### Screening films that contain scandium by density of states near the Fermi level

Which of 11 films that contain scandium has a density of states near the Fermi level of 0.404 states/eV per atom, within 0.030 states/eV per atom? We calculate the density of states near the Fermi level candidate by candidate with PBEsol in GPAW.

For each candidate, the mean nearest-neighbour distance is known from earlier calculations. The table lists these values.

| candidate | crystal structure | film | mean nearest-neighbour distance (Å) |
|---|---|---|---|
| Sc2Zr3B10(11-20) | – | 8 Å, Sc at the surface | 1.9787 |
| ScZrGa2(110) | Pmmm | 9.6 Å | 2.8415 |
| ScVGe4(110) | F222 | 6.5 Å | 2.5442 |
| ScHfSi(11-20) | P6_3/mmc | 9.3 Å | 2.8009 |
| Sc2ZnPt(110) | Heusler | 9.3 Å | 2.7083 |
| Y5Sc2B14(11-20) | – | 12 Å, Sc at the surface | 2.0460 |
| ScS(110) | rock salt | 9.1 Å | 2.5095 |
| YSc2Cu3(110) | – | 7 Å, Sc at the surface | 2.7739 |
| ScCoSn(110) | Fmmm | 6.8 Å | 2.5375 |
| La2Sc3S5(110) | – | 9 Å, La at the surface | 2.5711 |
| NaLi6Sc(10-10) | R-3m | 4.3 Å | 2.9118 |

The choice follows a trend seen in earlier results for films that contain scandium. Those with a larger mean nearest-neighbour distance mostly also have a higher density of states near the Fermi level. We start with ScCoSn(110). The calculation gives 0.866 states/eV per atom. Since the result is too high, we go to a smaller mean nearest-neighbour distance: Sc2Zr3B10(11-20), at 1.9787 Å, gives 0.395 states/eV per atom. The value meets the target of 0.404 states/eV per atom within the tolerance, so this crystal is the one we want.